Among 12 crystals of space group Amm2, the task is to find one with a formation energy of -1.33 eV/atom, within 0.05 eV/atom. Candidates were run with PBEsol in VASP, one by one.

The mean nearest-neighbour distance of each candidate is known from earlier calculations and listed below.

\begin{tabular}{lr}
\hline
candidate & mean nearest-neighbour distance (Å) \\
\hline
Mn2Fe5Pt & 2.44 \\
ZrTiVSi3 & 2.61 \\
GaAl3N4 & 1.88 \\
Mn2CrNi3P3 & 2.23 \\
TiAl3CoW & 2.65 \\
Cr3Fe3Ge2 & 2.47 \\
CdSnSbCl & 2.96 \\
ZnCd3Te3Se & 2.64 \\
Co2Pd4Si3 & 2.34 \\
Zn3CdO4 & 1.98 \\
SrTaPbBiO6 & 2.08 \\
Ag2IBr & 2.78 \\
\hline
\end{tabular}

For crystals of space group Amm2, previous calculations suggest a simple rule: where the mean nearest-neighbour distance is larger, the formation energy is mostly higher. The next candidate is picked accordingly.

Starting with Co2Pd4Si3, the calculated formation energy is -0.62 eV/atom.

Since the value is too high, the next candidate should have a smaller mean nearest-neighbour distance. That is Zn3CdO4, at 1.98 Å, and it yields -1.32 eV/atom.

The search is finished: this is the crystal that was sought, found after two runs.